Selecting from crystals of space group P4/mbm that contain fluorine by formation energy

The target is a formation energy of -2.112 eV/atom, within 0.040 eV/atom, among 8 crystals of space group P4/mbm that contain fluorine. Each candidate is calculated separately with PBE in Quantum ESPRESSO. The volume per atom of the candidates, taken from earlier calculations, is listed below.

\begin{tabular}{lr}
\hline
candidate & volume per atom (Å³) \\
\hline
Cs3NiF5 & 23.4 \\
RbAlF4 & 14.6 \\
Cs3TiF7 & 21.6 \\
Rb3TiF7 & 18.9 \\
RbTlF4 & 20.4 \\
Cs3CuF5 & 23.8 \\
K3TiF7 & 17.0 \\
RbScF4 & 17.9 \\
\hline
\end{tabular}

Among crystals of space group P4/mbm that contain fluorine, a larger volume per atom mostly goes with a higher formation energy, according to earlier results. The search uses this.

1. First comes RbAlF4, which gives -3.333 eV/atom.
2. Too low. Moving to a larger volume per atom, the next candidate is RbTlF4 (20.4 Å³), which yields -2.137 eV/atom.

The search therefore ends here with the crystal sought.